Which of 8 crystals of space group P4/mmm has a basal-plane Drude plasma energy of 6.03 eV, within 0.07 eV? We calculate the basal-plane Drude plasma energy for one candidate at a time, with optB86b-vdW in VASP.

The table shows the volume per atom for each candidate. These values come from earlier calculations.

\begin{tabular}{lr}
\hline
candidate & volume per atom (Å³) \\
\hline
AgPt & 16.1 \\
NbIr & 15.8 \\
NiW & 13.1 \\
AgRh & 15.4 \\
CuIr & 13.2 \\
ZnNi & 11.8 \\
NiCu & 11.1 \\
AlRu2Si & 12.9 \\
\hline
\end{tabular}

For crystals of space group P4/mmm, earlier results link volume per atom and basal-plane Drude plasma energy. Where the volume per atom is larger, the basal-plane Drude plasma energy is mostly higher too. This helps us pick candidates.

1. Our first choice is CuIr. The calculated basal-plane Drude plasma energy is 8.00 eV.
2. The result is too high. A crystal with a smaller volume per atom should help. We choose NiCu, at 11.1 Å³, and get 6.07 eV.

With this crystal the search is complete.